Search of crystals that contain tin for a target density

This memo records a search among 11 crystals that contain tin for a density of 6.7 g/cm³ within 0.2 g/cm³, calculating one candidate at a time with r2SCAN in the unnamed plane-wave code. Known mean atomic mass for all candidates:

| candidate | structure | mean atomic mass (u) |
|---|---|---|
| GaNi4Sn2Sb | I4/mmm | 83 |
| AuSn2Bi2 | C222 | 170 |
| Mg2SiSnO6 | R3 | 29 |
| Sn3SeS2 | P-3m1 | 83 |
| TiMo2SnS8 | C2/m | 51 |
| Si11Sn | R3 | 36 |
| Sr4TiSnO8 | C2/m | 46 |
| SiSn | rock salt | 73 |
| SnPbSeS | P4/mmm | 109 |
| Si3SnO8 | Pmm2 | 28 |
| SnO2 | Pbcn | 50 |

For crystals that contain tin, earlier results show that those with a higher mean atomic mass mostly have a higher density. The next candidate is chosen on this basis.

1. Starting with Si11Sn, the calculated density is 2.8 g/cm³.
2. The last value is too low. Moving to a higher mean atomic mass, the next candidate is SnPbSeS, with 109 u. It gives 6.7 g/cm³.

This crystal is the one sought. The search is complete.